The aim was a strain normal to the plane of -1.29 % for W2Te2SeS (P3m1), within 0.10 %, by varying the biaxial strain in the (0001) plane. Calculations used rev-vdW-DF2 in VASP. Only -3, -1.5, +1.5 and +3 % are available as settings for the runs.

At -1.5 %, the result is 0.70 %. The current result is too high. Because a crystal that is stretched in a plane usually gets thinner across it, the search moved to +3 %, which gave -1.33 %. This meets the target within the tolerance. The search required two runs. The exact value of -1.29 % corresponds to about +2.91 %, interpolated between the runs.